For Ag (P6_3/mmc), the biaxial strain in the (0001) plane was varied to bring the density to 10.65 g/cm³, within 0.03 g/cm³. Each run was an EAM calculation in LAMMPS 22 Jul 2025. Calculations could be done only for the settings -4.5, -3, -1.5 and 0 %, and no values between or beyond these were available.

I started at −3 %, which gave 10.82 g/cm³. At this point the value was too high. From physics, stretching a crystal usually lowers its density. Following this, 0 % was run next and gave 10.44 g/cm³. A linear estimate from the last two runs put the target at about −1.7 %. The closest setting available was −1.5 %, and the run there gave 10.63 g/cm³. This was within the tolerance of the target, so the search ended.